The goal is the biaxial strain in its plane that brings the band gap of WS2 (single layer) to 1.536 eV, with a tolerance of 0.070 eV. The runs use PBEsol in VASP. The search is limited to the settings 0, +0.75, +1.5 and +3 %.

A first run at 0 % returns 1.942 eV.

The first run uses a setting at the end of the available range and gives a value that is too high. Only settings on one side remain, so the next run uses +1.5 %, which gives 1.667 eV.

Since the last step did not go far enough, the next run lies beyond it, at +3 %, and gives 1.293 eV.

The search ends without a match. +1.5 % and +3 % are adjacent settings whose results enclose the target of 1.536 eV, but neither lies within the tolerance. The best result comes from +1.5 %, which gives 1.667 eV. Interpolating linearly, the target corresponds to about +2.03 %.